# Matching a prescribed elastic constant C11 within a set of crystals that contain cerium

Which of 11 crystals that contain cerium has an elastic constant C11 of 214.8 GPa, within 8.0 GPa? I calculate the elastic constant C11 candidate by candidate with MACE-MPA-0 in MACE.

Known values of the volume per atom, from earlier calculations, for each candidate:

\begin{tabular}{lr}
\hline
candidate & volume per atom (Å³) \\
\hline
Ce2CoO4 (I4/mmm) & 13.27 \\
CeB5C (P4mm) & 9.51 \\
CeTiS2 (R-3m) & 18.68 \\
Ce2AlBiO6 (P4/mmm) & 13.97 \\
LaCeBr6 (P-6) & 31.79 \\
CeLuO3 (P3m1) & 14.13 \\
SrCeH6 (R-3m) & 10.37 \\
CeTi2Ge2Sb (P4mm) & 21.38 \\
Ce2CuO4 (I4/mmm) & 13.43 \\
Ce2CuS4 (I4/mmm) & 20.84 \\
LaCeCl6 (P-6) & 27.03 \\
\hline
\end{tabular}

Among crystals that contain cerium, a larger volume per atom has mostly gone with a lower elastic constant C11 in earlier results. I let this guide my choice.

Run 1: CeTiS2, with an elastic constant C11 of 117.0 GPa. With the result below the target, I go to a smaller volume per atom and calculate Ce2CoO4 (13.27 Å³). It gives 215.3 GPa. This is the crystal sought. The search is complete.